Among 11 crystals that contain gallium, we want one with an effective electron mass of 0.07 mₑ, accepting a deviation of up to 0.01 mₑ. The candidates are run one by one with rSCAN in VASP. Before these calculations, the structures had already been relaxed with r2SCAN. Previous calculations supply the minimum direct gap of each candidate. They are summarised in the following table.

| candidate | minimum direct gap (eV) |
|---|---|
| GaIn5N6 (R3) | 0.30 |
| AlGaIn4As6 (Cm) | 0.42 |
| YSc4GaN6 (Cm) | 0.90 |
| Al5GaP4N2 (Cm) | 0.65 |
| Al4GaSb2As3 (R3m) | 0.40 |
| Al2Ga2SbAs3 (Pm) | 0.99 |
| HfGa4Si2GeO14 (Cm) | 3.57 |
| Ga2In2AsP3 (R3m) | 0.62 |
| YScGaN3 (Imm2) | 2.02 |
| AlGa2SbAs2 (I-4m2) | 0.66 |
| AlGaIn6S8 (Amm2) | 1.12 |

We let earlier results guide the search. For crystals that contain gallium, those with a larger minimum direct gap have mostly shown a larger effective electron mass.

The search begins with YScGaN3, with an effective electron mass of 0.39 mₑ.

The target lies lower, so we went to a crystal with a smaller minimum direct gap: GaIn5N6, at 0.30 eV, which gives 0.04 mₑ.

The last two results define a straight line that reaches the target at a minimum direct gap of about 0.45 eV. Among those left, AlGaIn4As6 is closest (0.42 eV), and its result is 0.03 mₑ.

This is a step away from the target. AlGaIn4As6 does not follow the rule of thumb, so the minimum direct gap cannot be the whole story. Since the value is too low, we picked AlGa2SbAs2, which has a larger minimum direct gap of 0.66 eV. The result is 0.06 mₑ.

That matches the target of 0.07 mₑ within the tolerance, and the search ends after four runs.